We have 13 crystals that contain zirconium. We want one whose Young's modulus is 232 GPa, give or take 6 GPa. The Young's modulus comes from SevenNet-0 calculations in SevenNet, one crystal after another. Earlier calculations give the formation energy of each candidate:

| candidate | formation energy (eV/atom) |
|---|---|
| CaZr2PbO6 (Amm2) | −2.8386 |
| Ca2ZrTiO6 (P4/mmm) | −3.0862 |
| ZrHf3Al12 (Amm2) | −0.4316 |
| Sr2ZrSnO6 (Pmm2) | −2.7317 |
| Zr2NbO6 (P-3m1) | −2.9704 |
| ZrHfSi2 (Pmc2_1) | −0.8900 |
| Zr4NbN5 (Immm) | −1.5643 |
| ErZrHf2 (Pmm2) | 0.0854 |
| ZrZnO3 (R-3) | −2.4956 |
| Zr4TiC2N3 (I4/mmm) | −1.3771 |
| ZrTiW2Si4 (Pmm2) | −0.3810 |
| ZrTiPb2O6 (P4/mmm) | −2.3517 |
| Ba4ZrHfTi2O12 (I4/mmm) | −3.2279 |

In crystals that contain zirconium, formation energy and Young's modulus mostly move in opposite directions: a higher formation energy goes with a lower Young's modulus. Earlier results show this, and we use it here. We start with Sr2ZrSnO6. The result is 175 GPa. This is too low. So the next crystal should have a lower formation energy. We take Ba4ZrHfTi2O12, with formation energy −3.2279 eV/atom. It gives 238 GPa. The target of 232 GPa is met by Ba4ZrHfTi2O12, with 238 GPa.